## Finding the biaxial strain in the (0001) plane at which InSbSe3 (R3m) reaches a set mean nearest-neighbour distance

For InSbSe3 (R3m), the mean nearest-neighbour distance depends on the biaxial strain in the (0001) plane. Runs with r2SCAN+D3(BJ) in VASP 6.6.1 find the biaxial strain in the (0001) plane that gives 2.7642 Å, within 0.0010 Å. The choice of setting is limited to -1.5, -0.75, 0, +0.75 and +1.5 %.

At 0 %, the first run gives 2.7564 Å. Result so far: too low. From physics, stretching a crystal usually moves its atoms apart. The search therefore continues with +1.5 %, which gives 2.7709 Å.

Drawing a straight line through the last two results points to about +0.81 %. The next run is at +0.75 %, the nearest possible. It gives 2.7636 Å. This is close enough. The search stops.